At what strain along [100] under uniaxial stress is the volume per atom of TaNbAl12Mo2 (Pmmm) equal to 14.867 Å³, within 0.006 Å³? We settle this with MACE-MPA-0 calculations in MACE 0.3.16. Calculations can be done at -3.6, -2.4, -1.2 and 0 % and at no other settings.

Starting at -2.4 %, we obtain 14.897 Å³.

We are too high at the moment. Recall that stretching a crystal usually gives it more volume. Following that, we try -3.6 % next, which gives 14.864 Å³.

That is within the tolerance, so the search ends here after two runs.

Between the runs, interpolation suggests 14.867 Å³ is reached precisely at about -3.49 %.